Finding the biaxial strain in the (100) plane that gives FeCo2Ni4Au (Pmm2) a chosen density

Which biaxial strain in the (100) plane gives FeCo2Ni4Au (Pmm2) a density of 10.63 g/cm³? A deviation of up to 0.02 g/cm³ is accepted. The density is calculated with MACE-MPA-0 in MACE. Only -2, -1, 0, +1 and +2 % are open to calculation.

The first setting tried is +2 %. It yields 10.29 g/cm³. The result is too low, and stretching a crystal usually lowers its density. So +1 % is the next setting. It yields 10.36 g/cm³. The linear estimate from the last two runs is about -2.9 %. We take -2 %, the nearest available, and obtain 10.64 g/cm³. Close enough to the target of 10.63 g/cm³. The search ends after three runs.